At which biaxial strain in the (010) plane does the Fermi velocity of IrRu3 (Pmm2) reach 5.903 ×10⁵ m/s, within 0.009 ×10⁵ m/s? We answer this with rev-vdW-DF2 calculations in CP2K 2026.2. The crystal structures were relaxed beforehand with another method, r2SCAN. The choice is limited to -1.5, -0.75, 0, +0.75 and +1.5 %, the only settings at which runs can be made.

The search begins at 0 %, which gives 5.875 ×10⁵ m/s. That is too low, and one run does not show which way to go, so we try +0.75 %. It gives 5.816 ×10⁵ m/s.

Wrong direction. Going to the other side, at −0.75 %, gives 5.922 ×10⁵ m/s. Here the search ends without a match. The results for −0.75 % and 0 % bracket 5.903 ×10⁵ m/s, but neither is close enough. The best available is −0.75 %, giving 5.922 ×10⁵ m/s. Straight-line interpolation puts the target at about −0.45 %.